### Searching crystals of space group I4/mcm for a target density of states near the Fermi level

Which of 8 crystals of space group I4/mcm reaches a density of states near the Fermi level of 1.065 states/eV per atom, within 0.020 states/eV per atom? We answer by computing candidates in turn with PBEsol in GPAW. We used structures relaxed previously with r2SCAN.

Each candidate is listed with its known mean atomic mass.

```
candidate,mean atomic mass (u)
V2Co,54
RuSn2,113
InAgSe2,95
Ta2Co,140
Ta2Ni,140
Hf2Co,139
Zr2Ni,80
CoMo2,84
```

Among crystals of space group I4/mcm, those with a higher mean atomic mass mostly have a lower density of states near the Fermi level, according to earlier results. The search uses this trend.

Our first candidate, Hf2Co, yields 1.023 states/eV per atom.

Since the value is below the target, we try RuSn2, with a lower mean atomic mass of 113 u. This gives 0.684 states/eV per atom.

RuSn2 departs from the expected trend. Its result lies further from the target. Other factors besides the mean atomic mass must matter. Since the value is below the target, we try Zr2Ni, with a lower mean atomic mass of 80 u. This gives 1.065 states/eV per atom.

With this result inside the tolerance, the search identifies this crystal and stops.